To find which of 15 crystals of space group Cm reaches a Sommerfeld coefficient of 8.0 mJ/(K²·mol of atoms) within 0.2 mJ/(K²·mol of atoms), calculations with PBEsol+DMFT in w2dynamics are made candidate by candidate. Before these calculations, the structures were relaxed with another method, r2SCAN. DMFT describes the paramagnet at 600 K. Earlier calculations provide the maximum instantaneous d-shell moment for every candidate, as collected in the following table.

```
candidate   max. instantaneous moment of a d shell (μB)
TaV3B4                                              1.8
ZrHf4Ti3O4                                          1.5
Ta3NbN5                                             1.6
NbW2CN2                                             1.6
Zr2V2SeS7                                           1.9
TiW2CN2                                             1.5
Ti5SeS3                                             1.6
VSb3N5                                              1.6
CrCo10W                                             2.1
Ta3VN5                                              1.8
Nb2V2N5                                             1.7
VW3N5                                               1.8
Zr3Hf4TiO4                                          1.5
AlNiAg3                                             1.0
Ta3NbO5                                             1.6
```

The choice is guided by earlier results for crystals of space group Cm: in these, a larger maximum instantaneous d-shell moment mostly comes with a larger Sommerfeld coefficient.

First comes NbW2CN2, with a Sommerfeld coefficient of 0.9 mJ/(K²·mol of atoms).

Since the result is too low, the next candidate has a larger maximum instantaneous d-shell moment. This is CrCo10W, at 2.1 μB, and it gives 7.9 mJ/(K²·mol of atoms).

Since this is within the tolerance of the target value, this crystal is the one that was looked for, found after two runs.